Search over thickness of a film with (110) faces for a chosen density of states near the Fermi level of AlCo (CsCl type)

Using LDA in VASP 6.6.1, I search for the thickness of a film with (110) faces that gives AlCo (CsCl type) a density of states near the Fermi level of 0.526 states/eV per atom, with a tolerance of 0.020 states/eV per atom. Before these calculations, I relaxed the crystal structures with PBEsol. Calculations can be run at 6, 8, 10 and 12 Å, but not at values in between or beyond these.

The run at 6 Å comes first and gives 0.879 states/eV per atom. Because the first run, at the end of the range, gave a value that was too high, I could only move in one direction. I chose 8 Å and obtained 0.715 states/eV per atom. Moving the same way again, I run at 10 Å, since the last step did not go far enough. The result is 0.590 states/eV per atom. The last step went the right way but not far enough, so I run further on at 12 Å. It gives 0.529 states/eV per atom. With that, the target is met and no further runs are needed.

Below is the full list of runs described above, from first to last.

```
thickness (Å)  DOS within 0.2 eV of the Fermi level (states/eV per atom)
6                                                                  0.879
8                                                                  0.715
10                                                                 0.590
12                                                                 0.529
```